The longitudinal speed of sound of crystals that contain zirconium and the search for a given value

I searched 10 crystals that contain zirconium for a longitudinal speed of sound of 6.71 km/s, allowing 0.08 km/s. The calculations were made with MACE-MPA-0 in MACE, one candidate after another. For each candidate, the volume per atom has been calculated previously and is given in the following table.

\begin{tabular}{lr}
\hline
candidate & volume per atom (Å³) \\
\hline
ZrHf3C3O (Pmmm) & 12.462 \\
Zr2CO (R-3m) & 12.711 \\
ZrW (Cmmm) & 18.763 \\
ZrTaPC (P4/mmm) & 14.486 \\
BaZrO3 (cubic perovskite) & 15.423 \\
Zr2HfMoN4 (Cm) & 11.874 \\
Ba2ZrTiO6 (Fm-3m) & 14.216 \\
ZrTiC2 (P4/mmm) & 11.921 \\
BaZrAl4Si2Ge2 (P2/m) & 21.441 \\
SrSc2ZrO6 (Pmc2\_1) & 12.586 \\
\hline
\end{tabular}

Among crystals that contain zirconium, a larger volume per atom has mostly gone together with a lower longitudinal speed of sound in earlier results, and this guided the search.

The first candidate was Zr2CO, for which the longitudinal speed of sound came out as 7.23 km/s. Since this exceeds the target, I turned to a crystal with a larger volume per atom, namely Ba2ZrTiO6 (14.216 Å³), and obtained 6.77 km/s. This is the crystal I was looking for, so the search ends here.